This search determines the strain along [001] under uniaxial stress that brings the mean nearest-neighbour distance of Cr2SiO4 (Fddd) to 1.769 Å, within 0.001 Å. Calculations use SevenNet-l3i5 and are performed in SevenNet 0.13.0. Runs are available only at the following settings: -3, -1.5, 0, +1.5 and +3 %.

At 0 %, the calculated value is 1.762 Å.
As stretching a crystal usually moves its atoms apart, a value that is too low indicates on which side to continue. The next run uses +1.5 % and yields 1.769 Å.
This is within the tolerance, and the search ends.